We asked at which pressure the volume per atom of GaBN2 (Pmm2) reaches 10.585 Å³, to within 0.050 Å³, and answered this with rev-vdW-DF2 calculations in VASP 6.6.1. Only the settings 0, 1.5, 3 and 4.5 GPa are accessible in these calculations.

The first run, at 0 GPa, gives 11.407 Å³. Our value is too high. We know that pressure lowers the volume per atom, so the next setting to try is 1.5 GPa, and it yields 10.939 Å³.

A straight line through the last two runs reaches the target at about 2.6 GPa. The nearest available setting is 3 GPa, which gives 10.613 Å³. This is within the tolerance, so the search is complete.

The table below lists all runs described above, in the order in which they were carried out.

```
pressure (GPa)  volume per atom (Å³)
0                             11.407
1.5                           10.939
3                             10.613
```